Which of the crystals that contain antimony has the required mean nearest-neighbour distance

Target: a mean nearest-neighbour distance of 2.314 Å, within 0.030 Å, among 10 crystals that contain antimony. Candidates were calculated one by one with PBE in VASP. The table lists the known mean atomic mass of every candidate.

| candidate | structure | mean atomic mass (u) |
|---|---|---|
| B4Sb3P | Amm2 | 54.9 |
| NbSbC2 | P6_3mc | 59.7 |
| Ga3InSb3N | R3m | 87.9 |
| Mn2FeCuSb2 | R3m | 78.8 |
| Cs5Sr2BiSb2 | I4mm | 129.2 |
| Al2SbP | R-3m | 51.7 |
| BaSb2 | Pa-3 | 127.0 |
| AuSb2 | fluorite | 146.8 |
| Re3MoSb2S4 | Pm | 102.6 |
| Al4Sb3P | Cm | 63.0 |

Going by earlier results for crystals that contain antimony, candidates with a higher mean atomic mass should mostly have a larger mean nearest-neighbour distance, so the choice is made on that basis. Starting with AuSb2, we obtain 2.978 Å. The value is too high, so the next candidate, Re3MoSb2S4, has a lower mean atomic mass (102.6 u). It yields 2.433 Å. A straight line through the last two results puts the target at a mean atomic mass of about 92.9 u. Of those left, Ga3InSb3N comes nearest (87.9 u), and it gives 2.332 Å. This crystal matches the target of 2.314 Å, and the search stops.